The aim is to find a crystal among 11 crystals of space group P-6m2 whose density of states near the Fermi level is 0.509 states/eV per atom, accurate to 0.020 states/eV per atom. Candidates are run one at a time with PBE in Quantum ESPRESSO. Earlier calculations provide the mean nearest-neighbour distance for every candidate, shown here.

```json
[
  {"candidate": "Mn2CdSb", "mean nearest-neighbour distance (Å)": 2.7566},
  {"candidate": "CdSiN2", "mean nearest-neighbour distance (Å)": 2.1443},
  {"candidate": "Cu3Pt", "mean nearest-neighbour distance (Å)": 2.5768},
  {"candidate": "V2SeS", "mean nearest-neighbour distance (Å)": 2.4888},
  {"candidate": "Ti2PBr", "mean nearest-neighbour distance (Å)": 2.5437},
  {"candidate": "MgZrHg6", "mean nearest-neighbour distance (Å)": 3.0628},
  {"candidate": "NbW2C3", "mean nearest-neighbour distance (Å)": 2.2096},
  {"candidate": "Al3Ni2Cu3", "mean nearest-neighbour distance (Å)": 2.3936},
  {"candidate": "Zr4AlInC2", "mean nearest-neighbour distance (Å)": 2.5044},
  {"candidate": "Rh6WMo", "mean nearest-neighbour distance (Å)": 2.7012},
  {"candidate": "SrTiN2", "mean nearest-neighbour distance (Å)": 2.2852}
]
```

Among crystals of space group P-6m2, a larger mean nearest-neighbour distance has mostly gone with a higher density of states near the Fermi level in earlier results. We use this to choose the next candidate.

Starting with Rh6WMo, the result is 0.816 states/eV per atom.

The result is too high. Choosing a smaller mean nearest-neighbour distance, we take SrTiN2, whose mean nearest-neighbour distance is 2.2852 Å, and get 0.219 states/eV per atom.

From a straight line through the last two results, the mean nearest-neighbour distance we want is about 2.4873 Å. The nearest remaining candidate is V2SeS (2.4888 Å), giving 0.723 states/eV per atom.

The linear estimate from the last two results is a mean nearest-neighbour distance of about 2.4024 Å. The closest remaining candidate is Al3Ni2Cu3, at 2.3936 Å, which gives 0.489 states/eV per atom.

The result meets the target of 0.509 states/eV per atom, so this is the crystal we wanted.